The search covers 10 crystals of space group P4/mmm, looking for a minimum direct gap of 1.676 eV within 0.100 eV, and each candidate is calculated individually with WC in GPAW 26.7.0. These calculations start from structures that had already been relaxed with PBE. The mean atomic mass is already known for every candidate and is listed below.

\begin{tabular}{lr}
\hline
candidate & mean atomic mass (u) \\
\hline
KLiBr2 & 51.5 \\
CaMgF4 & 23.4 \\
ZrTiPb2O6 & 64.9 \\
CsLiBr2 & 74.9 \\
Pb2SeS & 131.4 \\
Sr2ZrHfO6 & 54.1 \\
Ba2HfTiO6 & 59.7 \\
ZrSnPb2O6 & 72.0 \\
LiInBr2 & 70.4 \\
Ba2TiPbO6 & 62.6 \\
\hline
\end{tabular}

Among crystals of space group P4/mmm, earlier results indicate that a higher mean atomic mass usually goes with a smaller minimum direct gap. That trend is used to guide the search.

Starting with LiInBr2, the calculation gives 1.528 eV. That is too low, so the next candidate should have a mean atomic mass that is lower: ZrTiPb2O6, with 64.9 u. It gives 1.647 eV. Since this meets the target value 1.676 eV, the search is finished.